In this exercise, the biaxial strain in the (10-10) plane is varied until the mean nearest-neighbour distance of TiO2 (P6_222) lies within 0.0006 Å of 1.8245 Å. The mean nearest-neighbour distance is calculated with PBE in VASP. For this exercise, the available settings are limited to -2, -1, 0, +1 and +2 %.

We start at 0 % and obtain 1.8217 Å. So far the result is too low, and it is known that stretching a crystal usually moves its atoms apart. The search therefore continues with +1 % and obtains 1.8242 Å. That is close enough to 1.8245 Å to lie within the tolerance, so the search stops after two runs.